PdTe (NiAs type): setting the density by varying the biaxial strain in the (0001) plane

A density of 8.76 g/cm³, within 0.01 g/cm³, is targeted for PdTe (NiAs type) by varying the biaxial strain in the (0001) plane. All runs were made in UPET with PET-MAD-S 1.6. Only a fixed set of settings can be used for the runs, namely -0.75, 0, +0.75 and +1.5 %.

At 0 %, a value of 8.87 g/cm³ is obtained. The value so far is too high. Since stretching a crystal usually lowers its density, the next run uses +0.75 %, which gives 8.82 g/cm³.

A straight line through the last two runs reaches the target at about +1.65 %. The nearest available setting is +1.5 %, which gives 8.76 g/cm³. This falls within the tolerance, so the search is complete after three runs.